### Identifying, among crystals of three elements, a crystal with a specified band gap

Among 17 crystals of three elements, a crystal is sought with a band gap of 3.4 eV, within a tolerance of 0.2 eV. The band gap of each candidate is calculated in turn with HSE06@PBE, using GPAW. These calculations start from structures that had already been relaxed with LDA. The table below gives the mean atomic mass of every candidate, which is known in advance.

```
candidate,structure,mean atomic mass (u)
MgZnSe2,P3m1,61.91
GaInP2,Pmn2_1,61.62
W3MoO12,P4/mmm,52.47
Ga6As5P,P3m1,68.66
Ta3Al3N8,P-6,52.56
Si4GeSn5,Imm2,77.85
CaHfO3,cubic perovskite,53.31
CsAsF6,R-3,40.23
Mg2SO,I-42d,24.17
KNaH2,P4/mmm,16.03
GaAlAs2,P-4m2,61.64
CaLiBi,half-Heusler,85.33
InHO2,Pmn2_1,36.96
AlBN2,P-4m2,16.45
GaSbO4,P3_121,42.58
Al2GaP3,P3m1,36.10
MgCd3O4,P3m1,53.19
```

Among crystals of three elements, a higher mean atomic mass has in earlier results mostly gone together with a smaller band gap. The search draws on this tendency.

W3MoO12 is calculated first and gives 1.8 eV. This result is too low, so a crystal with a lower mean atomic mass is taken next: Al2GaP3, with a mean atomic mass of 36.10 u. It gives 2.2 eV. Being too low, this value points to a crystal with a lower mean atomic mass. Mg2SO, with 24.17 u, is calculated next and gives 2.3 eV. Since the value falls short of the target, the next candidate should have a lower mean atomic mass. The choice falls on KNaH2 (16.03 u), which gives 3.5 eV. With this value, the crystal meets the target of 3.4 eV and the search is complete after four runs.